Calculations with PBE in Quantum ESPRESSO are used to identify which of 14 crystals that contain scandium has a minimum direct gap of 0.56 eV, within 0.10 eV. The candidates are treated one at a time.

Values of the mean nearest-neighbour distance, known from earlier calculations, are tabulated below for all candidates.

\begin{tabular}{lrr}
\hline
candidate & structure & mean nearest-neighbour distance (Å) \\
\hline
Sc4InN5 & R-3m & 2.26 \\
ScAl2N3 & P3m1 & 1.94 \\
Y2ScNbO7 & Cm & 1.98 \\
Y2ScAlO6 & Fm-3m & 2.04 \\
Y6ScInN8 & P2/m & 2.40 \\
ScZn2CuSe4 & I-42m & 2.48 \\
Sc3AlIn2N6 & C2/m & 2.19 \\
Y2Sc2Al3N7 & R-3m & 2.20 \\
ScTaN2F2 & P-4m2 & 2.02 \\
BaSc2TiO6 & R32 & 1.99 \\
ScAl3N4 & P-43m & 1.95 \\
ScBBi2O6 & R3 & 1.82 \\
Sc4GaIn2N7 & Imm2 & 2.23 \\
Sc3Al2N5 & C2/m & 2.09 \\
\hline
\end{tabular}

Within crystals that contain scandium, earlier results show a smaller minimum direct gap mostly accompanying a larger mean nearest-neighbour distance, which guides the selection.

For Sc4InN5, the first candidate, the calculated minimum direct gap is 1.43 eV. Since the value is too high, a candidate with a larger mean nearest-neighbour distance follows, namely Y6ScInN8 with 2.40 Å. The calculation gives 0.53 eV. This crystal is the one looked for, and no further candidates need to be examined.